# Search over share of S replaced by Te for a target lattice parameter a of CdHgSeS (R3m)

For CdHgSeS (R3m), the share of S replaced by Te is varied until the lattice parameter a comes to 4.27 Å, within 0.01 Å. The calculations use Stillinger-Weber in LAMMPS. No settings other than 0, 25, 50, 75 and 100 % can be run.

At 0 %, the result is 4.20 Å. Because the first run sat at the edge of the range and its value was too low, the search can only move in one direction. 50 % is next and yields 4.32 Å. A linear estimate from the last two runs puts the target near 29 %. The next run is at 25 %, the closest setting available, and gives 4.27 Å. That meets the target of 4.27 Å. Search complete.